This example shows how to search 9 crystals that contain tungsten for a density of 15.85 g/cm³, to within 0.40 g/cm³, by calculating the density of one candidate at a time with HSEsol in the unnamed plane-wave code. Before we start, here is the mean atomic mass of each candidate, which is known in advance.

| candidate | structure | mean atomic mass (u) |
|---|---|---|
| W2S3O3 | C2/m | 64 |
| TiW2CN2 | Cm | 76 |
| WS3 | P4/nmm | 70 |
| NbW2CN2 | Cm | 83 |
| WO3 | P4/nmm | 58 |
| CoW | Pmma | 121 |
| HfTaWC3 | Imm2 | 97 |
| WGe2 | I4/mmm | 110 |
| Nb4WC2N3 | P-6m2 | 62 |

A helpful pattern from earlier results on crystals that contain tungsten is that a higher mean atomic mass usually comes with a higher density. We follow it when choosing.

The first candidate is WO3. Its density comes out as 7.09 g/cm³. Too low. Following the rule of thumb, we move to a higher mean atomic mass and try WGe2 (110 u), which gives 12.45 g/cm³. That falls short of the target, so we choose a candidate with a higher mean atomic mass, namely CoW at 121 u. The calculation gives 16.26 g/cm³. It is worth pausing to see why we stop here. The guiding rule, together with what we have calculated, tells us that mean atomic mass ought to lie between 110 u and 121 u. When we check the remaining candidates, none of them does. The best result we obtained was for CoW, at 16.26 g/cm³, after three runs in all.